**Finding the biaxial strain in the (100) plane that gives Fe7Ni (Pmmm) a chosen mean nearest-neighbour distance**

What biaxial strain in the (100) plane brings the mean nearest-neighbour distance of Fe7Ni (Pmmm) to 2.4118 Å? We accept anything within 0.0010 Å and find it with PBEsol calculations in VASP 6.6.1. Keep in mind that runs are possible only at -2, -1, 0, +1 and +2 %, and at no other setting.

Starting at 0 %, we get 2.4174 Å. The value so far is too high. We know that stretching a crystal usually moves its atoms apart, so the next setting should be on the side this points to. That is -1 %, and it gives 2.4121 Å. This is close enough to 2.4118 Å, and we can stop after two runs.